A search through crystals of space group P4mm for a specific transverse speed of sound

We have 9 crystals of space group P4mm and want the one whose transverse speed of sound is 1.1 km/s, give or take 0.1 km/s. Each candidate is calculated separately with SevenNet-l3i5 in SevenNet.

The mean nearest-neighbour distance of every candidate is available from previous calculations, listed below.

```
candidate,mean nearest-neighbour distance (Å)
NbCr2MoN2,2.11
CaTaNO2,2.05
TiCoAuMo,2.63
CsRbClF,2.96
MnFeNi3Pt3,2.55
InAg9SnSb,3.00
BaTaNO2,2.16
CsKHCl,2.92
SrTaNO2,2.12
```

What helps in picking candidates is that, for crystals of space group P4mm, earlier results mostly pair a larger mean nearest-neighbour distance with a lower transverse speed of sound. The first candidate is SrTaNO2, and its transverse speed of sound comes out at 3.1 km/s. We are above the target, so I chose InAg9SnSb, which has a larger mean nearest-neighbour distance (3.00 Å). The calculation gives 1.1 km/s. So this crystal is the one, found after two runs.